**Target ionisation energy among sheets that contain indium**

Using r2SCAN+rVV10 in the unnamed code, we look through 8 sheets that contain indium one by one for an ionisation energy of 5.9 eV, within 0.1 eV.

From previous calculations, the band gap of each candidate is as follows.

```
candidate	form	band gap (eV)
InSe	turned 180°, Se over In	1.5
ScInTe3	2 layers	0.8
Li3Ga2InS6	single layer	2.9
InTe	3 layers	1.1
In2Se3	single layer	1.7
GaIn5Te6	single layer	1.9
In2SeS	2 layers	1.7
Cr2InFeI4O4	single layer	0.3
```

Previous results for sheets that contain indium point to a trend: a larger band gap mostly comes with a higher ionisation energy. The search follows this trend. A first calculation, for In2SeS, yields an ionisation energy of 6.1 eV. This is above the target, so we move to a crystal with a smaller band gap, namely InTe (1.1 eV), which gives 5.2 eV. The result is too low. Choosing a larger band gap, we take InSe, whose band gap is 1.5 eV, and get 5.9 eV. This crystal is the one sought, which ends the search after three runs.